### Selection of a crystal by band gap from crystals of space group Imm2 that contain nitrogen

We sought, among 9 crystals of space group Imm2 that contain nitrogen, a crystal with a band gap of 1.501 eV to within 0.100 eV. Candidates were calculated one after another with LDA using CP2K. The structures entering these calculations had been optimized with r2SCAN. For all candidates, the mean atomic mass is known in advance, as listed below.

```
candidate     mean atomic mass (u)
In5AsP3N                        76
Ti2VMoN2                        45
Ti2Mo2CN                        52
GaB2N3                          22
Y2Sc2Ga2InN7                    44
Al2Ga2InN5                      38
YScGaN3                         41
Al2Ga3N5                        33
Ti3MoN2                         45
```

Earlier results for crystals of space group Imm2 that contain nitrogen show that those with a higher mean atomic mass mostly have a smaller band gap. This trend was used to guide the choice among the candidates.

For YScGaN3, the first candidate, the calculation yields 0.800 eV.

To raise the result, we selected a crystal with a lower mean atomic mass: Al2Ga3N5, at 33 u. Its calculation yields 2.469 eV.

A straight line through the two most recent results meets the target at a mean atomic mass near 38 u. The nearest remaining candidate, Al2Ga2InN5 with 38 u, gives 1.543 eV.

This crystal thus satisfies the target of 1.501 eV within the tolerance and is the one sought.